**Finding the biaxial strain in the (010) plane that gives MgZn2CdS4 (Amm2) a target volume per atom**

We look for the biaxial strain in the (010) plane at which MgZn2CdS4 (Amm2) has a volume per atom of 22.980 Å³, within 0.050 Å³, and run PET-OMat-S calculations in UPET 0.3.1 to find it. A run is possible at 0, +1.2, +2.4 and +3.6 %, and at no setting in between or beyond.

We start at +1.2 % and obtain 22.667 Å³. So far the result is too low. Because stretching a crystal usually gives it more volume, the next run uses +3.6 % and obtains 23.376 Å³. A linear estimate from the last two runs puts the target near +2.3 %. We run at +2.4 %, the closest setting available, and obtain 23.015 Å³. This meets the target. The answer is +2.4 %, which gives 23.015 Å³.